The band gap of ZrO2 (P2_1/c) is to reach 4.23 eV, within 0.03 eV, by a suitable choice of strain along [001] under uniaxial stress. Calculations with r2SCAN in VASP 6.6.1 find it. The available settings are limited to -4.5, -3, -1.5 and 0 %.

Start at 0 %: the result is 4.13 eV. The first run, at an end of the range, falls short, so the remaining candidates all lie on one side of it. The next, -1.5 %, yields 4.18 eV.

By a straight line through the last two runs, the target lies at about -3.0 %. Running -3 %, the closest available, yields 4.31 eV. Result: no setting found. The neighbours -3 % and -1.5 % bracket 4.23 eV, both outside the tolerance, and -1.5 % comes closer, at 4.18 eV. Interpolating linearly, 4.23 eV would be reached at about -2.1 %.